## Setting the pressure to match a wanted lattice parameter a for Co4AsC2Cl (P-6m2)

This search looks for the pressure that brings the lattice parameter a of Co4AsC2Cl (P-6m2) to 3.0044 Å within 0.0020 Å, using GPAW with r2SCAN. The set of settings that can be run is fixed to 0, 2, 4 and 8 GPa.

Our first setting is 0 GPa, which gives 3.0152 Å.

The current result is too high. It is known that pressure usually shortens the lattice parameters, so the search continues with 2 GPa. This gives 3.0051 Å. This is within the tolerance of the target, so the search stops here.